To find the biaxial strain in the (001) plane that brings the volume per atom of Ba2IrO4 (I4/mmm) to 15.840 Å³, within a tolerance of 0.040 Å³, a sequence of r2SCAN calculations was run with VASP. Because runs can be performed only at -2, -1, 0, +1 and +2 %, the discussion that follows is confined to these settings.

Starting at 0 %, one obtains 15.431 Å³. The result so far was too low, and since stretching a crystal usually gives it more volume, the next run used +2 %, which gave 15.864 Å³. As this result falls within the tolerance around the target of 15.840 Å³, the search stopped at this point. Exactly 15.840 Å³ would, by interpolation between the runs, be attained near +1.89 %.